One at a time, 10 crystals of four elements are calculated with SevenNet-l3i5 in SevenNet until one has a mean nearest-neighbour distance of 2.1908 Å, within 0.0300 Å. The table lists the mean atomic mass of each candidate, which is already known.

| candidate | mean atomic mass (u) |
|---|---|
| MgCd2Hg3Te6 (P3m1) | 134.7 |
| ZrSnPb2O6 (R3m) | 72.0 |
| AlGa2P2N (Imm2) | 40.4 |
| Ca2ZrTiO6 (Fm-3m) | 31.5 |
| SiGe2Sn3N8 (C2) | 45.8 |
| Hf3Nb3Al2C4 (P3m1) | 76.3 |
| Li2TaSbO6 (R-3) | 41.3 |
| Mg2GeSnSe6 (R3) | 71.4 |
| TaWMo2As4 (P-6m2) | 107.0 |
| NbCo3Ru3Mo (Pm) | 83.6 |

Among crystals of four elements, a higher mean atomic mass has mostly gone with a larger mean nearest-neighbour distance in earlier results. The search uses this as a guide, within crystals of four elements. For Ca2ZrTiO6, the first candidate, the mean nearest-neighbour distance is 2.1403 Å. Below the target, so the search moves to a higher mean atomic mass. AlGa2P2N, with 40.4 u, gives 2.1700 Å. Having found the crystal that meets the target, the search stops after two runs.